Which of 8 films with (11-20) faces has an ionisation energy of 4.74 eV, within 0.06 eV? The ionisation energy is calculated for one candidate at a time with rev-vdW-DF2 in VASP 6.6.1. Before these calculations, the structures had been relaxed with PBEsol, which is a different method. Each candidate's band gap is known from earlier calculations. The values are:

| candidate | crystal structure | film | band gap (eV) |
|---|---|---|---|
| SnPbSeS(11-20) | R3m | 4.2 Å | 1.27 |
| Al4C3(11-20) | R-3m | 5.0 Å | 0.26 |
| ScAlN2(11-20) | R-3m | 9.1 Å | 0.91 |
| SnGeSiC(11-20) | P3m1 | 7.4 Å | 0.25 |
| LiAlS2(11-20) | P3m1 | 11.3 Å | 2.41 |
| GaAlN2(11-20) | P3m1 | 9.4 Å | 2.27 |
| MgPbO3(11-20) | R3c | 10.8 Å | 0.85 |
| Si3Ge(11-20) | R3m | 7.8 Å, H-capped | 1.21 |

Earlier results for films with (11-20) faces show that those with a larger band gap mostly have a higher ionisation energy. This rule guides the choice of the next candidate.

The first calculation is for MgPbO3(11-20) and gives 7.17 eV.

To lower the result, we choose a smaller band gap. The candidate SnGeSiC(11-20) (0.25 eV) gives 4.72 eV.

This crystal meets the target of 4.74 eV within the tolerance. The search ends here, after two runs.